At which biaxial strain in the (0001) plane does the volume per atom of Si3GeSn (R3m) reach 23.675 Å³, within 0.060 Å³? Calculations with PBE in CP2K 2026.2 answer this. Only the settings -1, 0, +1 and +2 % are available for calculation.

At 0 %, the calculation returns 24.090 Å³. The value so far is too high. Since stretching a crystal usually gives it more volume, the next run moves to -1 %, which gives 23.702 Å³. This one is within the tolerance, and the search finishes.